Adjusting pressure to reach a specified lattice parameter c in ScAlO3 (R3c)

For ScAlO3 (R3c), the pressure is varied until the lattice parameter c comes to 13.50 Å, within 0.01 Å. The calculations use rigid-ion Morse in LAMMPS. Only the settings 0, 2, 4 and 6 GPa are available for runs.

The search begins at 2 GPa, which gives 13.56 Å.

The current value is too high. Since pressure usually shortens the lattice parameters, the next run uses 4 GPa, which gives 13.50 Å. That meets the target of 13.50 Å. Search complete.